The task is to find, among 15 crystals of three elements, one whose linear thermal expansion coefficient at 300 K is 9.98 ×10⁻⁶/K to within 0.90 ×10⁻⁶/K. Each candidate is calculated in turn with PET-OMAD-S in UPET 0.3.1. The table below lists the bulk modulus for each candidate, taken from earlier calculations.

\begin{tabular}{lrr}
\hline
candidate & structure & bulk modulus (GPa) \\
\hline
GaCuS2 & I-42d & 83.2 \\
Al3PN2 & P3m1 & 135.4 \\
BaRu2As2 & I4/mmm & 77.1 \\
LiNbO2 & P6\_3/mmc & 153.6 \\
LiTlGe & half-Heusler & 41.8 \\
ScCuAs2 & P4/nmm & 99.2 \\
HfPtSi & half-Heusler & 155.5 \\
Pb3Te2S & P-3m1 & 45.3 \\
YInPd2 & Heusler & 111.1 \\
Na7LiSe4 & P-43m & 25.5 \\
RuMoSi & half-Heusler & 224.6 \\
TiTaN2 & P-3m1 & 285.2 \\
HfSiO4 & I4\_1/amd & 222.4 \\
ZrTaN2 & P-3m1 & 267.1 \\
PdBiSe & P2\_13 & 89.2 \\
\hline
\end{tabular}

For crystals of three elements, earlier results suggest that the linear thermal expansion coefficient at 300 K tends to be smaller when the bulk modulus is higher. We let this guide the search.

1. We start with Al3PN2. The calculation gives 4.57 ×10⁻⁶/K.
2. Since the value is too low, we look for a lower bulk modulus. GaCuS2, at 83.2 GPa, gives 7.68 ×10⁻⁶/K.
3. A straight line through the last two results puts the target at a bulk modulus of about 44.6 GPa. Of the remaining crystals, Pb3Te2S comes nearest (45.3 GPa), and it gives 26.47 ×10⁻⁶/K.
4. Drawing a straight line through the last two points, we expect the target near a bulk modulus of 78.6 GPa. The closest remaining candidate is BaRu2As2, at 77.1 GPa, which yields 10.86 ×10⁻⁶/K.

The answer is BaRu2As2, at 10.86 ×10⁻⁶/K, found after four runs.